Screening of films that contain silicon for a given ionisation energy

This search aims to identify, among 10 films that contain silicon, one whose ionisation energy equals 4.526 eV within 0.100 eV. The ionisation energy of each candidate is computed individually with PBE in CP2K. Prior to these calculations, the structures had been relaxed with r2SCAN. The following table gives, for each candidate, the band gap taken from earlier calculations.

```
candidate,crystal structure,film,band gap (eV)
Al2Si2O7(001),C2/c,4.4 Å,3.73
NbSi2BiO8(100),I-4m2,10.2 Å,1.74
Si2Ge3Sn(100),I-4m2,"4.1 Å, H-capped",1.47
SiGeO4(110),I4_1md,6.5 Å,3.01
Si2GeSn(11-20),P3m1,"8.2 Å, H-capped",1.46
Rb2SiF6(110),Fm-3m,6.1 Å,6.57
Si3Ge2Sn(11-20),P3m1,"4.0 Å, H-capped",2.06
SiGe(11-20),P-6m2,"5.9 Å, H-capped",1.98
TiSiO4(100),C2/m,8.9 Å,1.39
MgSiN2(11-20),R-3m,5.7 Å,2.28
```

Earlier results for films that contain silicon show that those with a larger band gap mostly have a higher ionisation energy. This guides the choice of candidates.

The first calculation concerns Al2Si2O7(001). Its ionisation energy comes out at 6.100 eV. The result lies above the target. Moving to a smaller band gap, the next candidate is SiGe(11-20) (1.98 eV), which gives 5.125 eV. As the value is too high, a candidate with a smaller band gap is selected, namely Si2GeSn(11-20), with 1.46 eV. Its result is 4.551 eV. With this result inside the tolerance, the search identifies this crystal as the one sought.